This search finds the biaxial strain in the (100) plane for which the band gap of Li2AsPS6 (Cm) equals 2.921 eV within 0.006 eV. Calculations: G0W0@PBE, VASP. Before the calculations, the structures were relaxed with r2SCAN. We can only run the calculations at 0, +1, +2 and +3 %.

The first run, at +3 %, gives 3.002 eV. The first run used an end setting and gave a value that was too high. Only settings on one side remain. The next is +1 %, which gives 2.923 eV. The value is close enough. The search ends after two runs.